A search over the strain along [001] under uniaxial stress for a chosen transverse strain of Cs2MgH2F2 (I4/mmm)

Using PET-MAD-S 1.6 in UPET 0.3.1, we seek the strain along [001] under uniaxial stress for which the transverse strain of Cs2MgH2F2 (I4/mmm) comes to 0.488 %, allowing a tolerance of 0.040 %. Only the settings -3, -1.5, +1.5 and +3 % were available for the calculations, and any answer must be drawn from them.

At −1.5 %, the initial run gives 0.228 %. The value so far was too low. Because a crystal that is stretched in one direction usually shrinks across it, the next run used −3 %, which gave 0.490 %. This meets the target of 0.488 % within the tolerance, and the search stops.